Which of 12 crystals that contain platinum has a density of states near the Fermi level of 0.660 states/eV per atom within 0.010 states/eV per atom? The density of states near the Fermi level is calculated with WC in Elk, one candidate at a time. The calculations use structures previously relaxed with r2SCAN.

Each candidate's mean atomic mass, already known, is listed in the table.

\begin{tabular}{lr}
\hline
candidate & mean atomic mass (u) \\
\hline
Al3NiCuPt (P4mm) & 66.4 \\
ScInPt2 (Heusler) & 137.5 \\
Pt3Re (I4/mmm) & 192.9 \\
Pt3Ge (Cu3Au type) & 164.5 \\
Al4CuPt2Ir (Cmmm) & 94.2 \\
Al2Pt (antifluorite) & 83.0 \\
AgPt (R-3m) & 151.5 \\
In2Pt (antifluorite) & 141.6 \\
Pt3W (I4/mmm) & 192.3 \\
CoNiPt2Si2 (R3m) & 94.0 \\
Ga2Pt (antifluorite) & 111.5 \\
PtSn2 (fluorite) & 144.2 \\
\hline
\end{tabular}

The choice uses the trend found earlier for crystals that contain platinum: a higher mean atomic mass mostly comes with a higher density of states near the Fermi level.

The search begins with In2Pt, with a density of states near the Fermi level of 0.388 states/eV per atom. Since the result is too low, we turn to a higher mean atomic mass and take Pt3Re (192.9 u). It gives 0.665 states/eV per atom. This is the crystal sought, and the search ends.